**Matching a wanted maximum zone-centre phonon frequency without LO shift across crystals of space group P-3m1**

Which of 16 crystals of space group P-3m1 has a maximum zone-centre phonon frequency without LO shift of 664 cm⁻¹, within 20 cm⁻¹? We calculate the maximum zone-centre phonon frequency without LO shift for one candidate at a time, with PBEsol in the unnamed code. The table below shows the mean nearest-neighbour distance for each candidate, taken from earlier calculations.

```
candidate   mean nearest-neighbour distance (Å)
LaLuAl2O6                                1.9395
Ta2MoC3                                  2.1977
La2O3                                    2.4186
NiAgSn2                                  2.6208
LaCd2Ge2                                 2.7776
Mg3Sb2                                   2.8736
ZrWN2                                    2.2056
In2Au2Pd                                 2.7415
SrMg2Si2                                 2.7974
Hf3Mo3C2N4                               2.2257
BaCa2F6                                  2.3536
Ag2AuSn                                  2.8663
SrSn2Sb2                                 3.0565
Zr2SiN3                                  2.0915
SrAl2Ga2                                 2.7162
MgBe2P2                                  2.2894
```

Earlier results for crystals of space group P-3m1 show that those with a larger mean nearest-neighbour distance mostly have a lower maximum zone-centre phonon frequency without LO shift. We use this to guide the choice.

First we calculate BaCa2F6. We get 389 cm⁻¹. Below the target. Next comes LaLuAl2O6, with a smaller mean nearest-neighbour distance of 1.9395 Å. It gives 866 cm⁻¹. We draw a straight line through the last two points. It predicts the target near a mean nearest-neighbour distance of 2.1149 Å. The closest remaining candidate is Zr2SiN3 (2.0915 Å). Its result is 657 cm⁻¹. This is the crystal we are looking for, so the search ends.